This search addresses the biaxial strain in the (001) plane at which ZrTiSi2 (Pmc2_1) attains an in-plane stress of 5.3 GPa (tolerance 0.5 GPa), using SevenNet at the SevenNet-l3i5 level. Only the settings -2.4, -1.2, +1.2 and +2.4 % were accessible to the calculations.

A value of 2.7 GPa results from the initial calculation at +1.2 %.
Because more stretching needs more tensile stress and the current value was too low, +2.4 % was chosen for the next run, giving 5.1 GPa.
The target of 5.3 GPa is thus met within the tolerance, and no further runs were required.